Here we search 13 crystals of space group Immm for a density of 6.686 g/cm³, to within 0.200 g/cm³. Each candidate is calculated in turn with PET-MAD-S 1.6, using UPET.

The mean atomic mass of each candidate is already known and is listed below.

| candidate | mean atomic mass (u) |
|---|---|
| InAs | 95 |
| Sr2PdO3 | 55 |
| AgRu3 | 103 |
| Ti4VN5 | 31 |
| Ag2Pd | 107 |
| InP | 73 |
| TiNb4N5 | 49 |
| Mg2ZnO3 | 27 |
| Rb2NiTe2 | 97 |
| Ni2RuSi6 | 43 |
| MgPb2SeS2 | 97 |
| Ti2TaC3 | 52 |
| Na2NiO2 | 27 |

Among crystals of space group Immm, a higher mean atomic mass has mostly gone with a higher density in earlier results. That is used here to pick candidates.

1. We start with Mg2ZnO3. Its density comes out at 4.754 g/cm³.
2. That is too low, so a crystal with a higher mean atomic mass is next: Sr2PdO3, whose mean atomic mass is 55 u. It gives 6.048 g/cm³.
3. By a straight line through the two latest points, the target corresponds to a mean atomic mass of about 69 u. We pick InP, at 73 u, and get 5.845 g/cm³.
4. The result for InP moved away from the target, against the rule of thumb, so mean atomic mass is not all that counts. The search goes on. Since the value falls short, we turn to InAs, with a higher mean atomic mass of 95 u. The result is 6.853 g/cm³.

That is a match, which ends the search after four runs.